Finding the biaxial strain in the (100) plane at which LiBiO2 (P4mm) reaches a target minimum direct gap

Which biaxial strain in the (100) plane gives LiBiO2 (P4mm) a minimum direct gap of 1.516 eV, allowing 0.003 eV? The answer comes from calculations with PBE, run in GPAW 26.7.0. The structures used here come from an earlier relaxation with PBE+D3(BJ). Runs can only be done at 0, +1.5, +3 and +4.5 %. Nothing in between is available.

The search begins at +1.5 %, with a result of 1.567 eV.

Too high so far, and one run alone gives no direction. At 0 %, the second run yields 1.625 eV.

The linear estimate from the last two runs puts the target near +2.8 %. We run at +3 %, the closest setting, and obtain 1.518 eV.

The target of 1.516 eV is met within the tolerance, and the search finishes after three runs.